The question was which of 10 crystals of space group P-43m came to a shear modulus of 41.40 GPa, within 2.00 GPa. Candidates were calculated one after the other with PET-OMAD-S in UPET. For each candidate the mean nearest-neighbour distance had been calculated before. The table gives these values.

| candidate | mean nearest-neighbour distance (Å) |
|---|---|
| Cd4TeS3 | 2.573 |
| Ga3BAs4 | 2.255 |
| Na2Ca3Te4 | 3.045 |
| Ge3C5 | 1.767 |
| Zn4Te3Se | 2.535 |
| B4Sb3P | 2.100 |
| MgZn3Se4 | 2.462 |
| In3BSb4 | 2.515 |
| Mg3Cu3As4 | 2.490 |
| LuY3Ni4Sb4 | 2.699 |

The next candidate was chosen using earlier results for crystals of space group P-43m, in which a larger mean nearest-neighbour distance mostly came with a lower shear modulus.

1. Run 1 was on Ge3C5. The shear modulus came to 186.31 GPa.
2. To bring the value down toward the target, a larger mean nearest-neighbour distance was tried: Cd4TeS3, at 2.573 Å, which gave 15.84 GPa.
3. The last two results, joined by a straight line, placed the target near a mean nearest-neighbour distance of 2.452 Å. The nearest candidate left, MgZn3Se4 at 2.462 Å, was run next and gave 23.49 GPa.
4. A linear estimate gave a mean nearest-neighbour distance of about 2.202 Å for the target. Among the remaining crystals, Ga3BAs4 (2.255 Å) came nearest. It gave 42.34 GPa.

Its result lay within the tolerance, so this was the crystal looked for. The search ended after four runs.